Finding which of the 14 crystals that contain platinum has a density of states near the Fermi level of 0.78 states/eV per atom, within 0.02 states/eV per atom, meant calculating the candidates one after the other, which I did with PBE in ABINIT. The table below lists the mean nearest-neighbour distance of each candidate, taken from earlier calculations.

\begin{tabular}{lrr}
\hline
candidate & structure & mean nearest-neighbour distance (Å) \\
\hline
MnPtSb & half-Heusler & 2.703 \\
TaPtIrW & Pmm2 & 2.774 \\
AgPt & WC type & 2.801 \\
MnPtAs & half-Heusler & 2.605 \\
Cu2Pt & cubic Laves & 2.540 \\
ZnPtSn2 & P-3m1 & 2.700 \\
TiZnPt2 & Heusler & 2.710 \\
Al4CuPt3 & R3 & 2.580 \\
CuPt & WC type & 2.690 \\
Pt3IrSi4 & Pm & 2.426 \\
PtPb & NiAs type & 2.834 \\
InPt3 & Cu3Au type & 2.863 \\
Ga3Pt2 & P-3m1 & 2.557 \\
PtIrWMo & Pmm2 & 2.753 \\
\hline
\end{tabular}

In earlier results for crystals that contain platinum, the ones with a larger mean nearest-neighbour distance mostly have a higher density of states near the Fermi level too, so I picked candidates with that in mind.

To begin with I took ZnPtSn2, which gave 0.41 states/eV per atom. Being too low, the result pointed to a crystal with a larger mean nearest-neighbour distance. That was InPt3, at 2.863 Å, with a result of 0.79 states/eV per atom. This is therefore the crystal the search was meant to find, reached after two runs.